The question here is which of 10 crystals that contain zirconium has a density of states near the Fermi level of 0.56 states/eV per atom, within 0.02 states/eV per atom. We calculate the density of states near the Fermi level one candidate at a time with AM05 in Quantum ESPRESSO. The crystal structures were relaxed beforehand with PBEsol, and these calculations start from those structures.

The mean atomic mass is known for each crystal on the list:

| candidate | mean atomic mass (u) |
|---|---|
| ZrGaCo2 (Heusler) | 70 |
| ZrNbPb2O6 (R3m) | 69 |
| ZrCu (CsCl type) | 77 |
| Sr2ZrNbO6 (P4/mmm) | 46 |
| ZrNbPb2O6 (P4mm) | 69 |
| ZrNbPb2O6 (P4/mmm) | 69 |
| Zr2TiPdSi4 (Pm) | 56 |
| BaSrZrNbO6 (F-43m) | 51 |
| ZrPb2O (Cmmm) | 130 |
| Zr2TiPtSi4 (Pm) | 67 |

To choose the next candidate, we lean on earlier results for crystals that contain zirconium, which show that those with a higher mean atomic mass mostly have a higher density of states near the Fermi level. First up is ZrCu, with a density of states near the Fermi level of 1.36 states/eV per atom. The result exceeds the target, so a lower mean atomic mass is needed. Sr2ZrNbO6 has 46 u and gives 0.21 states/eV per atom. If we draw a straight line through the last two points, the target sits near a mean atomic mass of 55 u. The nearest remaining candidate is Zr2TiPdSi4, at 56 u, which gives 0.56 states/eV per atom. This is the one, so we stop the search here.